### Screening crystals that contain indium for a given Debye temperature

The question is which of 10 crystals that contain indium reaches a Debye temperature of 267.9 K, with a tolerance of 6.0 K. MACE-MPA-0 calculations in MACE 0.3.16 test one candidate at a time.

The table gives the mean atomic mass, already known, for every candidate.

```
candidate          mean atomic mass (u)
ScIn5N6 (Pmm2)                    58.59
AlGa2In2P5 (R3m)                  55.09
In2BP3 (P3m1)                     55.56
In3SbAsP (Pm)                     95.35
GaIn4Sb5 (Imm2)                  113.78
ScZnInO4 (R3m)                    41.31
Al2In2BiP3 (Pm)                   73.19
Li2TmIn (Heusler)                 74.41
AlGaInAsP2 (Cm)                   58.07
GaIn4Sb4P (Cm)                   104.70
```

Earlier results for crystals that contain indium link mean atomic mass and Debye temperature: where the mean atomic mass is higher, the Debye temperature is mostly lower. This rule guides the search.

The first calculation, for ScIn5N6, gives 358.3 K.

The result is too high. Next is In3SbAsP, whose mean atomic mass is higher at 95.35 u, and it gives 207.4 K.

A linear estimate puts the target near a mean atomic mass of 80.61 u, so Li2TmIn, the nearest remaining at 74.41 u, comes next. The result is 271.9 K.

Its result matches the target of 267.9 K within the tolerance, and the search stops after three runs.